### Searching among barium-doped crystals for a crystal with a chosen maximum gap near the Fermi level

The search covers 9 barium-doped crystals and looks for a maximum gap near the Fermi level of 0.9 eV, allowing 0.1 eV. Candidates are calculated singly with PBEsol, using the unnamed plane-wave code. As a starting point, the workflow draws on earlier calculations of the change in volume per atom, listed here for every candidate.

```
candidate   crystal structure                      defect  change in volume (%)
Na2Ge3P3                 C2/m  Ba-doped, cell of 32 atoms                 1.951
NaLiAl2O4                C2/m  Ba-doped, cell of 32 atoms                16.547
Y2O3                     Ia-3  Ba-doped, cell of 40 atoms                 2.494
LaTaO4                 Cmc2_1  Ba-doped, cell of 24 atoms                 1.464
SrTe                rock salt  Ba-doped, cell of 32 atoms                 1.019
SrSiO3       cubic perovskite  Ba-doped, cell of 40 atoms                 1.339
K4ZnP2                   R-3m  Ba-doped, cell of 28 atoms                -0.005
KPd2O3                   R-3m  Ba-doped, cell of 48 atoms                 0.431
K2Ge2Pb2O7                P-3  Ba-doped, cell of 39 atoms                -1.873
```

Earlier results for barium-doped crystals indicate that a larger change in volume per atom mostly goes with a larger maximum gap near the Fermi level, and the workflow uses this to choose among the candidates. The first candidate is Ba-doped LaTaO4, whose maximum gap near the Fermi level comes out as 3.2 eV. With the last result too high, Ba-doped K4ZnP2 is chosen next for its smaller change in volume per atom of -0.005 %. Its calculation gives 0.9 eV. This crystal satisfies the target within the tolerance, which ends the search after two runs.